Our target is a band gap of 2.45 eV for BP (wurtzite), within 0.04 eV. We vary the shear strain between [1-100] and [11-20] and calculate each setting with PBE0-1/3 in VASP 6.6.1. At present the workflow accepts just the settings 0, +2.25, +4.5 and +6.75 %.

At +2.25 %, the first calculation yields 2.76 eV.
We are above the target, but one result cannot show the direction. A second run at +6.75 % gives 2.07 eV.
Drawing a straight line through the last two results, we expect the target at about +4.3 %. The closest setting we can use is +4.5 %, which gives 2.42 eV.
This lies within the tolerance, and the search closes after three runs.